Which of the 13 crystals of space group P-4m2 reaches a band gap of 1.21 eV, within 0.20 eV? To answer this, mTASK calculations in VASP 6.6.1 are run for one candidate at a time. Structures used here come from an earlier relaxation with r2SCAN. Each candidate's mean atomic mass, known beforehand, appears in the table below.

| candidate | mean atomic mass (u) |
|---|---|
| In2AsP | 83.88 |
| Ba2CdSe2F2 | 83.29 |
| InCuSe2 | 84.08 |
| MgZnTe2 | 86.22 |
| Ca2CdSe2F2 | 55.50 |
| CdGeP2 | 61.75 |
| CdSiP2 | 50.61 |
| CdSnP2 | 73.27 |
| CdPbP2 | 95.39 |
| Ga2BiSb | 117.55 |
| InCuTe2 | 108.39 |
| Sr2CdSe2F2 | 69.08 |
| CuInS2 | 60.62 |

Among crystals of space group P-4m2, a higher mean atomic mass has mostly gone with a smaller band gap in earlier results. The choice of candidates follows this trend.

Starting with Ba2CdSe2F2, the calculation gives 3.54 eV. With the result too high, Ga2BiSb is chosen for its higher mean atomic mass of 117.55 u. It yields 0.00 eV. The last two results, joined by a straight line, point to a mean atomic mass near 105.84 u. Next is InCuTe2, whose mean atomic mass of 108.39 u is closest, and it gives 0.62 eV. Linear estimation from the last two results suggests a mean atomic mass of about 99.67 u. With 95.39 u, CdPbP2 is the nearest candidate left. It yields 0.00 eV. With CdPbP2, the result moves away from the target, so the mean atomic mass cannot be all that matters. The search proceeds. With the result too low, In2AsP is chosen for its lower mean atomic mass of 83.88 u. It yields 1.17 eV. Its value matches the target of 1.21 eV within the tolerance, so the search ends here.